At which pressure does Ag (fcc) have a mean nearest-neighbour distance of 2.85 Å, to within 0.01 Å? We address this with PBE+D3(BJ) calculations in VASP. Calculations could be carried out at 0, 5, 10, 15 and 20 GPa and at no other settings.

A first calculation at 10 GPa returns 2.81 Å. The value obtained so far is too low. Since pressure usually brings the atoms closer together, the search moves to 5 GPa. This run gives 2.84 Å. This value meets the target of 2.85 Å within the tolerance. The search is complete.